**The biaxial strain in the (0001) plane at which MoP (WC type) attains a prescribed density**

The question considered here is which biaxial strain in the (0001) plane brings the density of MoP (WC type) to 7.45 g/cm³, to within 0.01 g/cm³. It is answered by calculations in VASP 6.6.1 with PBEsol. Runs were possible at -1.5, -1, -0.5 and 0 % only, and the discussion below is confined to these settings.

As a starting point, the calculation at -0.5 % gives 7.50 g/cm³. At 0 %, the calculation gives 7.45 g/cm³. This setting was selected because the preceding value was too high and because stretching a crystal usually lowers its density. This lies within the tolerance, and the search therefore ends after two runs.